At which biaxial strain in the (001) plane does the mean nearest-neighbour distance of BaTiO3 (cubic perovskite) come to 2.1836 Å, within 0.0010 Å? We answer this with PBE calculations in VASP. At present, runs can be done only at -2, -1, 0, +1 and +2 %.

We start at +1 % and obtain 2.1868 Å. The value so far is too high. Since stretching a crystal usually moves its atoms apart, the next run used -1 %, which gave 2.1689 Å. The results at -1 % and +1 % bracket the target. A run at 0 %, between the two, gives 2.1836 Å. The result meets the target of 2.1836 Å within tolerance, and the search is complete.

All runs described above, in the order made:

```json
[
  {"strain (%)": 1, "mean nearest-neighbour distance (Å)": 2.1868},
  {"strain (%)": -1, "mean nearest-neighbour distance (Å)": 2.1689},
  {"strain (%)": 0, "mean nearest-neighbour distance (Å)": 2.1836}
]
```